**Volume per atom of GaN (wurtzite) as a function of share of Ga replaced by Al**

This entry determines the share of Ga replaced by Al at which GaN (wurtzite) attains a volume per atom of 11.1 Å³, within a tolerance of 0.1 Å³. The calculations use PET-MAD-S 1.6+D3(BJ) and were run in UPET. The available settings are restricted to 0, 12.5, 62.5, 75 and 100 %, and no intermediate values can be computed.

A first calculation at 0 % yields 11.3 Å³. The first run used a setting at one end of the available range, and its result was too high. Only settings on one side therefore remain, and the next run uses 12.5 %, which gives 11.1 Å³. This value lies within the tolerance, so no further runs are needed.